## A search among antimony-doped crystals for a chosen maximum gap near the Fermi level

Which of 11 antimony-doped crystals has a maximum gap near the Fermi level of 2.4 eV, within 0.1 eV? We calculate the maximum gap near the Fermi level with PBE in GPAW, one candidate at a time. The change in volume per atom of each candidate is known from earlier calculations and is listed in the table below.

```json
[
  {"candidate": "HfSnS4", "crystal structure": "Imma", "defect": "Sb-doped, cell of 24 atoms", "change in volume (%)": 12.595},
  {"candidate": "Ba2ZrSnO6", "crystal structure": "P4/mmm", "defect": "Sb-doped, cell of 40 atoms", "change in volume (%)": 1.001},
  {"candidate": "Si3Ge2", "crystal structure": "R-3m", "defect": "Sb-doped, cell of 30 atoms", "change in volume (%)": 1.705},
  {"candidate": "Pb2SeS", "crystal structure": "R-3m", "defect": "Sb-doped, cell of 28 atoms", "change in volume (%)": 0.104},
  {"candidate": "CdTe", "crystal structure": "zinc blende", "defect": "Sb-doped, cell of 32 atoms", "change in volume (%)": -0.238},
  {"candidate": "CdSO4", "crystal structure": "Pmn2_1", "defect": "Sb-doped, cell of 24 atoms", "change in volume (%)": 5.998},
  {"candidate": "TiSi2SnO8", "crystal structure": "Immm", "defect": "Sb-doped, cell of 36 atoms", "change in volume (%)": 3.880},
  {"candidate": "SiC", "crystal structure": "wurtzite", "defect": "Sb-doped, cell of 36 atoms", "change in volume (%)": 2.679},
  {"candidate": "Al3AsP2", "crystal structure": "P3m1", "defect": "Sb-doped, cell of 48 atoms", "change in volume (%)": 1.540},
  {"candidate": "ZnSe", "crystal structure": "wurtzite", "defect": "Sb-doped, +2% biaxial strain in the (0001) plane, cell of 36 atoms", "change in volume (%)": 0.772},
  {"candidate": "SiGe5N8", "crystal structure": "I-4", "defect": "Sb-doped, cell of 28 atoms", "change in volume (%)": 3.748}
]
```

Earlier results for antimony-doped crystals show that those with a larger change in volume per atom mostly have a larger maximum gap near the Fermi level, and we use this to guide the choice.

First, Sb-doped CdSO4 is calculated, with a result of 3.1 eV. The result lies above the target, so we pick Sb-doped SiC, whose change in volume per atom of 2.679 % is smaller. Its result is 2.3 eV. The result is within the tolerance, so this is the crystal we were looking for.